Using PBE in VASP, the density of ZrTi2Pb3O9 (P4mm) is calculated at several values of the biaxial strain in the (001) plane until it comes to 7.34 g/cm³, within 0.01 g/cm³. Only the following settings can be run: 0, +0.75, +1.5 and +2.25 %.

Run 1 is at +0.75 %. It gives 7.40 g/cm³.

Too high. One run alone does not tell which way to move, so a second run follows at +2.25 %, giving 7.54 g/cm³.

A straight line through the last two runs reaches the target at about +0.11 %. The nearest available setting is 0 %, which gives 7.34 g/cm³.

The result falls within the tolerance. No further runs are needed.